The target is a maximum zone-centre phonon frequency without LO shift of 211.9 cm⁻¹ ± 0.5 cm⁻¹ for YNiSb (half-Heusler). The strain along [001] under uniaxial stress is varied, and each setting is evaluated with PBEsol in VASP 6.6.1. Of all conceivable settings, runs are possible only at -1.5, 0, +1.5 and +3 %.

The first run, at 0 %, gave 202.4 cm⁻¹. Being below the target, this value calls for a second run to show which way to go. At +3 %, 201.4 cm⁻¹ was obtained. This moved away from the target. The direction was therefore reversed, and -1.5 % gave 212.1 cm⁻¹. This lies within the tolerance, and the search was completed. An exact value of 211.9 cm⁻¹ would be expected at approximately -1.47 %, by interpolation between the runs.